The band gap of Zr2SiGeO8 (I-4) should reach 4.19 eV, within 0.01 eV. The biaxial strain in the (001) plane needed for this is found by PBEsol calculations in ABINIT. Runs can be made at -3, -2, -1 and 0 % and at no other settings.

At -3 %, the first run yields 4.34 eV. With the value of the first run too high at the extreme setting, the search can proceed in one direction only. It continues with -2 %, giving 4.27 eV. By linear estimate from the last two runs, the target lies at about -0.9 %. The run at -1 %, the nearest setting available, gives 4.19 eV. This is within tolerance of the target, 4.19 eV, and the search ends after three runs.